At which share of In replaced by Al does the density of In2SbAs (P-4m2) come to 5.599 g/cm³, within 0.080 g/cm³? Calculations with PBEsol in Quantum ESPRESSO 7.5 answer this. Calculations can be run only at the following settings: 0, 25, 50, 75 and 100 %.

A first run at 75 % gives 4.516 g/cm³. That is below the target, but one point does not tell which way to go. A run at 50 % gives 4.948 g/cm³. Going the same way, further than before, the run at 0 % gives 5.654 g/cm³. The value falls within the tolerance of the target, which completes the search in three runs.